The task is to find a crystal with a work function of 4.387 eV among 14 films with (100) faces. A result within 0.050 eV counts. We run PBEsol in CP2K, one candidate at a time. We already know the mean nearest-neighbour distance of every candidate from earlier calculations. Here they are.

```
candidate       crystal structure                   film  mean nearest-neighbour distance (Å)
NiPtSi2(100)               Pmn2_1                  3.5 Å                                 2.27
Cu3Ge(100)                   Pmmn                  6.2 Å                                 2.57
NiPdGe2(100)               Pmn2_1                  7.0 Å                                 2.39
La2InNi2(100)              P4/mbm                  7.5 Å                                 2.61
NiIrSi2(100)               Pmn2_1                  3.4 Å                                 2.24
Al5Ag(100)                   C2/m                  7.1 Å                                 2.83
Al3In(100)                 I4/mmm                  4.2 Å                                 2.92
CoPdO2(100)                  R-3m                  7.2 Å                                 1.89
Pd2SiGe(100)               Pmn2_1                  3.5 Å                                 2.34
HfNiGe2(100)               Pmn2_1                  3.9 Å                                 2.47
RuO2(100)                P4_2/mnm                  8.9 Å                                 1.92
RuB2(100)                    Pmmn                  8.6 Å                                 1.89
PtIrGe2(100)               Pmn2_1                  5.5 Å                                 2.47
W2Mo3Si10(100)                  –  8 Å, W at the surface                                 2.55
```

Among films with (100) faces, a larger mean nearest-neighbour distance mostly goes with a smaller work function. This guides our choice. We start with NiPdGe2(100). The result is 4.637 eV. Since the value exceeds the target, the next candidate should have a larger mean nearest-neighbour distance. This is HfNiGe2(100), at 2.47 Å, which yields 4.417 eV. This crystal is the one we were looking for.